## Tuning the volume per atom of Ba3ZrTi2O9 (P4mm) by strain along [100] under uniaxial stress

Calculations with PET-OMat-S in UPET 0.3.1 are used to determine the strain along [100] under uniaxial stress at which Ba3ZrTi2O9 (P4mm) has a volume per atom of 13.944 Å³, within 0.007 Å³. Calculations are available only at -1.2, 0, +1.2 and +2.4 %, so the question can be answered only for these settings.

The search begins at +2.4 %, where the result is 14.078 Å³. It is known that stretching a crystal usually gives it more volume. With the current value too high, the search therefore continues at +1.2 %, where the result is 14.015 Å³. A straight line through the last two runs reaches the target at about -0.2 %. The nearest available setting is 0 %, which gives 13.972 Å³. The last two runs, joined by a straight line, point to roughly -0.8 %. Since -1.2 % is the nearest setting available, it is calculated next and gives 13.947 Å³. Since the target of 13.944 Å³ is met within the tolerance, the search stops here.

Listed in the table that follows are all of the runs discussed above, from first to last.

```
strain (%)  volume per atom (Å³)
2.4                       14.078
1.2                       14.015
0                         13.972
-1.2                      13.947
```